We want to know at which biaxial strain in the (11-20) plane the minimum direct gap of GeTe (R3m) comes to 0.74 eV, allowing a deviation of 0.01 eV. Calculations with GLLB-SC in GPAW give the answer. Note the two steps: the structures were relaxed with PBEsol, and the properties were calculated afterwards with a different method. The runs can only be made at the following settings: -1.5, -1, -0.5 and 0 %.

A first calculation at 0 % yields 0.82 eV.

The first run used a setting at one end of the range, and its value came out too high. Only settings on one side remain, so the next run uses -1 %. It gives 0.67 eV.

If we draw a straight line through the last two results, it meets the target at roughly -0.53 %. We use the closest setting, -0.5 %, and obtain 0.74 eV.

Since this is close enough to 0.74 eV, the search is complete.

All runs described so far are summarised below, in the order in which they were performed.

| strain (%) | minimum direct gap (eV) |
|---|---|
| 0 | 0.82 |
| -1 | 0.67 |
| -0.5 | 0.74 |